The question was which of 12 crystals that contain germanium has a minimum direct gap of 0.663 eV, within 0.030 eV. The minimum direct gap had to be calculated with PBEsol in GPAW 26.7.0 for one candidate at a time. The calculations used crystal structures that had previously been relaxed with rev-vdW-DF2. The mean atomic mass is already known for every candidate and is listed below:

\begin{tabular}{lr}
\hline
candidate & mean atomic mass (u) \\
\hline
ScGe2SbS5 (P3m1) & 52.48 \\
MgGeO2 (P4/nmm) & 32.23 \\
Ge2BiSbSe5 (P3m1) & 96.76 \\
GeBi4Te7 (P-3m1) & 150.15 \\
Ge2Sn2Te3Se (Pm) & 105.56 \\
Lu2Ge2O5 (P-3m1) & 63.91 \\
Lu2Ge2Te5 (P-3m1) & 125.91 \\
GeSnS2 (Pmc2\_1) & 63.86 \\
Ge2BiSb3Te8 (Pm) & 124.31 \\
GaGe2SbS5 (P3m1) & 55.23 \\
Ge2SbS2I3 (Cmcm) & 88.98 \\
Ge8Se7S (Pm) & 72.87 \\
\hline
\end{tabular}

In earlier results for crystals that contain germanium, the mean atomic masses and minimum direct gaps mostly move in opposite directions, a higher mean atomic mass going with a smaller minimum direct gap. I used this when choosing among the candidates. The first calculation, for ScGe2SbS5, gave 0.801 eV. This value is too high. A higher mean atomic mass was called for, so I chose GeSnS2, at 63.86 u, which gave 1.150 eV. With GeSnS2 the result moved the wrong way, contrary to expectation from the mean atomic mass. Other factors evidently play a part, and I carried on with the search. To bring the value down, the next crystal needed a higher mean atomic mass. I took Ge2BiSbSe5, with 96.76 u, and the result was 0.149 eV. On a straight line through the two latest results, the target corresponds to a mean atomic mass of about 79.87 u. Among the remaining crystals, Ge8Se7S is closest at 72.87 u. It gave 0.648 eV. That result identifies the crystal I was looking for, and no further candidates were examined.